I tried to identify which of 11 films with (11-20) faces has a maximum atomic spin moment matching 2.07 μB within 0.09 μB. For this I ran PBEsol calculations in Quantum ESPRESSO 7.5, one candidate at a time.

Earlier calculations give the mean nearest-neighbour distance for every candidate. I list them below.

<table>
<tr><th>candidate</th><th>crystal structure</th><th>film</th><th>mean nearest-neighbour distance (Å)</th></tr>
<tr><td>FeNi(11-20)</td><td>R-3m</td><td>3.7 Å</td><td>2.3587</td></tr>
<tr><td>Ti4AlCoN2(11-20)</td><td>P-6m2</td><td>5.9 Å</td><td>2.1104</td></tr>
<tr><td>FeCo(11-20)</td><td>R-3m</td><td>3.7 Å</td><td>2.3416</td></tr>
<tr><td>MnBi(11-20)</td><td>NiAs type</td><td>8.4 Å</td><td>2.7836</td></tr>
<tr><td>NbCrAlC(11-20)</td><td>P-6m2</td><td>6.0 Å</td><td>2.1463</td></tr>
<tr><td>TiCrSb2(11-20)</td><td>P-3m1</td><td>8.1 Å</td><td>2.6800</td></tr>
<tr><td>FeCo2(11-20)</td><td>P-3m1</td><td>4.9 Å</td><td>2.3761</td></tr>
<tr><td>FePd(11-20)</td><td>R-3m</td><td>4.0 Å</td><td>2.5014</td></tr>
<tr><td>NiCu(11-20)</td><td>WC type</td><td>4.9 Å</td><td>2.3814</td></tr>
<tr><td>NaCrSe2(11-20)</td><td>R-3m</td><td>5.6 Å</td><td>2.5594</td></tr>
<tr><td>FeCu(11-20)</td><td>R-3m</td><td>6.2 Å</td><td>2.4210</td></tr>
</table>

Since earlier results for films with (11-20) faces show that a larger mean nearest-neighbour distance mostly means a larger maximum atomic spin moment, I used the mean nearest-neighbour distance to decide where to look next.

I started with FePd(11-20), which gave 2.97 μB.

To bring the result down, I went to FeNi(11-20), which has a smaller mean nearest-neighbour distance (2.3587 Å). Its result was 2.87 μB.

The value was too high. I therefore picked NbCrAlC(11-20), with a smaller mean nearest-neighbour distance of 2.1463 Å, and got 1.64 μB.

Because the result was too low, I looked for a larger mean nearest-neighbour distance and chose FeCo(11-20) at 2.3416 Å. I got 2.84 μB.

In the end, the search gave no crystal in the range I needed. My results and the search rule placed the wanted mean nearest-neighbour distance between 2.1463 Å and 2.3416 Å, and none of the candidates still open to me has a value there. The nearest result I obtained belongs to NbCrAlC(11-20), with 1.64 μB.